## A target mean nearest-neighbour distance in crystals of space group I4/mcm

Out of 12 crystals of space group I4/mcm, we want the one with a mean nearest-neighbour distance of 2.207 Å, give or take 0.030 Å. Each candidate gets its own PBEsol run in the unnamed code. The table lists the mean atomic mass for each candidate. We have those numbers already.

\begin{tabular}{lr}
\hline
candidate & mean atomic mass (u) \\
\hline
LuAgTe2 & 134.5 \\
PbTiO3 & 60.6 \\
Zr2Ga & 84.1 \\
Al5Rh & 39.6 \\
In2Cu & 97.7 \\
RuGe2 & 82.1 \\
PbS2 & 90.4 \\
Al5Co & 32.3 \\
KCrF3 & 29.6 \\
CsAgF3 & 59.6 \\
CaRuO3 & 37.8 \\
Al5Ir & 54.5 \\
\hline
\end{tabular}

We look at earlier results for crystals of space group I4/mcm. Those with a higher mean atomic mass mostly show a larger mean nearest-neighbour distance. So we choose with that in mind. For Al5Rh, the mean nearest-neighbour distance is 2.556 Å. That's our starting point. The value is too high, so we move to a lower mean atomic mass. We take KCrF3 (29.6 u) and get 2.227 Å. Good. This is the crystal we wanted.